Calculations with r2SCAN+D3(BJ)-ATM in the unnamed plane-wave code are used to find the thickness of a film with (100) faces for which NbSiAs (P4/nmm) attains a density of states near the Fermi level of 0.429 states/eV per atom, to within 0.020 states/eV per atom. The settings considered here are restricted to 5.2, 6.9, 8.7 and 10.4 Å.

The first run, at 10.4 Å, yields 0.372 states/eV per atom. The first calculation used the setting at one end of the range and gave a value below the target. The search was accordingly restricted to the remaining side, where 6.9 Å yielded 0.502 states/eV per atom.

Since the target is bracketed by the runs at 6.9 Å and 10.4 Å, an intermediate setting, 8.7 Å, is chosen. It yields 0.422 states/eV per atom. The result is therefore sufficiently close to the target of 0.429 states/eV per atom, and no further runs were needed.